Calculations with PET-MAD-S 1.6 in UPET seek the biaxial strain in the (11-20) plane at which the mean nearest-neighbour distance of ZrBeSi (P6_3/mmc) equals 2.3479 Å, within 0.0030 Å. Runs can be made at -3, -2, -1 and 0 % only.

The first run, at 0 %, gives 2.3689 Å. The result so far was too high. Since stretching a crystal usually moves its atoms apart, the next run used -2 %. It gave 2.3279 Å. A linear estimate from the last two runs puts the target near -1.0 %. The closest setting is -1 %, which gives 2.3482 Å. The result lies within the tolerance. No further runs were needed.